## Search over pressure for a chosen lattice parameter c of AlBAsN (P-6m2)

This search looks for the pressure at which the lattice parameter c of AlBAsN (P-6m2) hits 6.042 Å to within 0.030 Å, using LDA as implemented in GPAW 26.7.0. The setup allows runs at 0, 1.5, 3 and 4.5 GPa and at nothing in between.

The first run, at 0 GPa, gives 6.562 Å. The current result is too high. It helps to recall that pressure usually shortens the lattice parameters. Following that, we moved to 3 GPa, with a result of 6.111 Å.

The value moved toward the target but did not reach it, so we push on to 4.5 GPa. The result is 5.967 Å. Between the neighbouring settings 3 GPa and 4.5 GPa the result passes through 6.042 Å, but neither run lands within the tolerance. The nearest is 3 GPa with 6.111 Å. A straight line between the two results puts the crossing at about 3.7 GPa. No setting is found.